Searching crystals of space group R-3 for a target band gap

The aim is to find, among 15 crystals of space group R-3, one whose band gap is 4.478 eV to within 0.200 eV. Each candidate is calculated in turn with PBE, using VASP. For each candidate, the formation energy from earlier calculations is as follows.

```
candidate   formation energy (eV/atom)
FeCu5Sn6                        0.0145
LuScB2O6                       -3.0512
Li8WO6                         -1.8358
ScAlBr6                        -1.3861
Na2LiOs2O6                     -1.2704
Ba2LaSbO6                      -2.6195
ScGaIn2O6                      -2.0815
CdHgC2S6                        0.1331
CaCrB2O6                       -2.4287
LiMo6S8                        -0.7796
Li2NbVO6                       -2.3906
Al3GaO6                        -2.7111
LiCuPO4                        -1.7307
K2SnH6O6                       -1.3522
BaTiF6                         -3.6616
```

For crystals of space group R-3, earlier calculations suggest that the formation energy and the band gap tend to move in opposite directions: a higher formation energy mostly means a smaller band gap. That guides which candidate to try. First up is FeCu5Sn6, with a band gap of 0.000 eV. That is too low, so a crystal with a lower formation energy is next: CaCrB2O6, whose formation energy is -2.4287 eV/atom. It gives 0.000 eV. Below the target. LuScB2O6 has a lower formation energy, -3.0512 eV/atom, and gives 4.379 eV. This is the crystal we were looking for, so the search stops here.